Search among films with (11-20) faces for a given net spin moment per atom

Question: which of the 13 films with (11-20) faces has a net spin moment per atom of 0.506 μB, within 0.070 μB? The net spin moment per atom is calculated with PBE in VASP 6.6.1, one candidate at a time. The table lists the mean nearest-neighbour distance of each candidate as obtained in earlier calculations.

```
candidate        crystal structure                   film  mean nearest-neighbour distance (Å)
Ni2Cu(11-20)             CdI2 type                  3.8 Å                                 2.39
EuGe2(11-20)                P6/mmm                  8.8 Å                                 2.76
MnZnTeO(11-20)                P3m1                  5.9 Å                                 2.12
FeNi(11-20)                   R-3m                  8.8 Å                                 2.44
MgNiO2(11-20)                 R-3m                  9.0 Å                                 2.04
EuAl2Si2(11-20)              P-3m1                  8.4 Å                                 2.59
FeCo(11-20)                   R-3m                  7.6 Å                                 2.42
CrAuS2(11-20)                 R-3m                  7.1 Å                                 2.31
CrSb(11-20)              NiAs type                  6.0 Å                                 2.69
FeNi2Pt(11-20)               P-6m2                  7.9 Å                                 2.47
MnCrTe2(11-20)               P-3m1                  6.3 Å                                 2.71
CoNiCu(11-20)                 P3m1                  3.8 Å                                 2.37
Ta2VN3(11-20)                    –  9 Å, V at the surface                                 2.12
```

Earlier results for films with (11-20) faces show that those with a larger mean nearest-neighbour distance mostly have a larger net spin moment per atom. This guides the choice among the candidates.

First, EuAl2Si2(11-20). Result: 1.400 μB.

Above the target, so the choice moves to a smaller mean nearest-neighbour distance. CrAuS2(11-20) (2.31 Å) gives 0.750 μB.

Too high. Next candidate, smaller in mean nearest-neighbour distance: MnZnTeO(11-20) (2.12 Å), with 1.250 μB.

Result for MnZnTeO(11-20): further from the target, against expectation from mean nearest-neighbour distance. The search continues nonetheless. Since the last result is too high, the next candidate has a smaller mean nearest-neighbour distance: MgNiO2(11-20), at 2.04 Å, giving 0.463 μB.

The target is 0.506 μB, and this crystal meets it. Total: four runs.